## Searching among crystals of space group Cm for a particular mean nearest-neighbour distance

My aim was a crystal with a mean nearest-neighbour distance of 2.04 Å, within 0.02 Å, chosen from 11 crystals of space group Cm. I calculated each candidate's mean nearest-neighbour distance in turn with PBEsol in VASP.

Each candidate's mean atomic mass was available before the search:

| candidate | mean atomic mass (u) |
|---|---|
| ZrNi2GeN4 | 42.16 |
| Si3Ge4Sn3 | 73.09 |
| Si3Sn6Pb | 100.37 |
| CrFeOs2Sb6As2 | 114.06 |
| Al5As4P | 46.56 |
| Y2GaN3 | 48.26 |
| Sb2As2Te3S3 | 87.23 |
| Al4GaAsP4 | 37.65 |
| CdCu2PbTeS3 | 83.81 |
| TiRuCN | 43.74 |
| Si5GeSnPb | 67.37 |

For crystals of space group Cm, earlier results show a clear tendency: a higher mean atomic mass mostly comes with a larger mean nearest-neighbour distance. I let this guide the choice.

The search opens with Si3Ge4Sn3, whose mean nearest-neighbour distance turns out to be 2.46 Å. The value is too high, so the next candidate has a lower mean atomic mass: ZrNi2GeN4, at 42.16 u, giving 1.86 Å. A linear estimate points to a mean atomic mass of roughly 51.44 u. Among the remaining crystals, Y2GaN3 is closest at 48.26 u, and its result is 2.09 Å. A straight line through the last two results puts the target at a mean atomic mass of about 46.93 u. Of the remaining candidates, Al5As4P comes nearest (46.56 u), and it gives 2.42 Å. The result for Al5As4P moved away from the target, against the rule of thumb, so the mean atomic mass is not all that counts. I carried on with the search. Since the value is too high, I chose TiRuCN, with a mean atomic mass of 43.74 u, which is lower. The result is 2.04 Å. That meets the target of 2.04 Å, so this crystal is the one.